We look for the pressure that brings the band gap of MoTeS (R3m) to 0.17 eV (tolerance 0.01 eV), using PBE in FLEUR. A prior relaxation with PBE+D3(BJ) supplies the structures used here. Runs are possible only at 0, 1, 2 and 4 GPa.

The first run, at 0 GPa, gives 0.34 eV.

The opening run takes an extreme setting. Its value comes out too high, so only the settings on one side stay in play. Next is 2 GPa, which gives 0.24 eV.

A straight line through the last two results puts the target at roughly 3.4 GPa. At 4 GPa, the nearest setting available, the value is 0.17 eV.

With this result inside the tolerance, the search ends. It takes three runs in all.